Here I determine, with PBEsol calculations in the unnamed code, the isotropic strain at which C (diamond) has a minimum direct gap of 5.53 eV within 0.01 eV. I can give results for -0.5, 0, +0.5, +1, +2 and +3 % only, since these are the settings at which runs are possible.

The run at 0 % comes first and gives 5.57 eV.

This is above the target, and one run does not show which way to move. A second run at +2 % gives 5.41 eV.

A linear estimate gives about +0.50 %. The nearest setting to that is +0.5 %, where the result is 5.53 eV.

This falls within the tolerance, so I ended the search.